**Finding the biaxial strain in the (001) plane that gives C (diamond) a set density**

LAMMPS 22 Jul 2025 calculations with LCBOP guide the search. The target is a density of 3.59 g/cm³ for C (diamond), within 0.01 g/cm³. We vary the biaxial strain in the (001) plane. Only a fixed set of settings is available: -2.4, -1.2, 0, +1.2 and +2.4 %.

We start at 0 %. The result is 3.52 g/cm³. Here stretching a crystal usually lowers its density. Our result is too low, so -2.4 % is the sensible next step. It yields 3.66 g/cm³. The last two runs give a linear estimate of about -1.2 %. We choose -1.2 %, the closest setting, and find 3.59 g/cm³. This is close enough. We end the search here.

The table below gives the runs in the sequence they were made.

| strain (%) | density (g/cm³) |
|---|---|
| 0 | 3.52 |
| -2.4 | 3.66 |
| -1.2 | 3.59 |